Search of crystals of space group Fm-3m that contain fluorine for a target mean nearest-neighbour distance

Among 10 crystals of space group Fm-3m that contain fluorine, one with a mean nearest-neighbour distance of 2.23 Å, within 0.01 Å, is sought. Calculations use PBE in GPAW 26.7.0, one candidate per run.

The candidates and their known mean atomic mass values are as follows.

| candidate | mean atomic mass (u) |
|---|---|
| Cs2TiAgF6 | 53.55 |
| ZrNbF6 | 37.26 |
| Cs2SiF6 | 45.32 |
| Rb2SiF6 | 34.78 |
| Cs2CuF6 | 49.26 |
| K2NaScF6 | 26.01 |
| Tl3BiF6 | 93.61 |
| K2SiF6 | 24.47 |
| ZrVF6 | 32.02 |
| Cs2ScInF6 | 53.96 |

For crystals of space group Fm-3m that contain fluorine, earlier results show that those with a higher mean atomic mass mostly have a larger mean nearest-neighbour distance. The next candidate is chosen on this basis.

Candidate 1: Cs2SiF6. Result: 2.06 Å.

Since the value falls short of the target, Cs2ScInF6 is chosen next for its higher mean atomic mass of 53.96 u. Result: 2.37 Å.

A straight line through the last two results places the target at a mean atomic mass of about 50.06 u. Of the remaining candidates, Cs2CuF6 is nearest, at 49.26 u, and gives 2.18 Å.

From a straight line through the two latest results, the target corresponds to a mean atomic mass of about 50.50 u. The next candidate is Cs2TiAgF6, at 53.55 u, with a result of 2.30 Å.

Search closed without a match. The results so far and the search rule place the wanted crystal at a mean atomic mass between 49.26 u and 53.55 u. None of the untried candidates falls in that interval. Closest result: Cs2CuF6, at 2.18 Å.